On the choice of biaxial strain in the (001) plane that gives Fe3RhN (Pm-3m) a desired density

We ask what biaxial strain in the (001) plane brings the density of Fe3RhN (Pm-3m) to 8.285 g/cm³, allowing a deviation of 0.010 g/cm³. The answer is sought through calculations with PBE in VASP. At our disposal are runs at the settings -1, -0.5, 0, +0.5 and +1 % and at no others, and it is within this set that the answer has to be found.

At 0 %, the starting point, the result is 8.339 g/cm³. It is known that stretching a crystal usually lowers its density. With the current value too high, this fixes the side on which the search must continue, and the run with +0.5 % returned 8.287 g/cm³. The result falls within the tolerance of the target, and the search is complete after two runs.